Among 11 crystals that contain tellurium, we search for one with a maximum zone-centre phonon frequency without LO shift of 36.49 cm⁻¹ within 7.00 cm⁻¹. Candidates are computed one by one using PET-MAD-S 1.6 in UPET. The table below lists the volume per atom of each candidate, known from earlier calculations.

```json
[
  {"candidate": "ZnCdTe2 (P3m1)", "volume per atom (Å³)": 31.765},
  {"candidate": "Sc2SnTe2S2 (I-4m2)", "volume per atom (Å³)": 26.376},
  {"candidate": "Zn3TeSe2 (P3m1)", "volume per atom (Å³)": 24.655},
  {"candidate": "ZnTe (P6_3mc)", "volume per atom (Å³)": 28.519},
  {"candidate": "ZnHg3Te3Se (R3m)", "volume per atom (Å³)": 32.205},
  {"candidate": "PbTe (rock salt)", "volume per atom (Å³)": 35.148},
  {"candidate": "Mg3Te2Se (P3m1)", "volume per atom (Å³)": 31.125},
  {"candidate": "Tl3SbTe3 (R3m)", "volume per atom (Å³)": 37.238},
  {"candidate": "MoTeO6 (Cmmm)", "volume per atom (Å³)": 14.709},
  {"candidate": "Ge4Sn3Te6Se (Cm)", "volume per atom (Å³)": 29.545},
  {"candidate": "SnPb3Te2Se2 (R3m)", "volume per atom (Å³)": 31.844}
]
```

Earlier results for crystals that contain tellurium indicate that those with a larger volume per atom mostly have a lower maximum zone-centre phonon frequency without LO shift, which is used to guide the search.

For ZnCdTe2, the first candidate, the calculated maximum zone-centre phonon frequency without LO shift is 174.42 cm⁻¹. Next is PbTe, whose volume per atom of 35.148 Å³ is larger. Its result is 34.43 cm⁻¹. Matching the target of 36.49 cm⁻¹, this crystal is the one sought, found after two runs.